### Finding the biaxial strain in the (001) plane that gives InFePN (Pmm2) a set Fermi velocity

Target: a Fermi velocity of 3.37 ×10⁵ m/s for InFePN (Pmm2), within 0.03 ×10⁵ m/s. Calculations with WC in GPAW 26.7.0 search over biaxial strain in the (001) plane. Structural relaxation used a different method, PBEsol. The search is limited to runs at -1.5, 0, +1.5 and +3 %.

Starting at 0 % gives 3.83 ×10⁵ m/s.

That is too high, and one run does not show which way to go. A second run at +1.5 % gives 3.61 ×10⁵ m/s.

A straight line through the last two runs reaches the target at about +3.1 %. The nearest available setting, +3 %, gives 3.39 ×10⁵ m/s.

The result lies within tolerance, and the search is complete after three runs.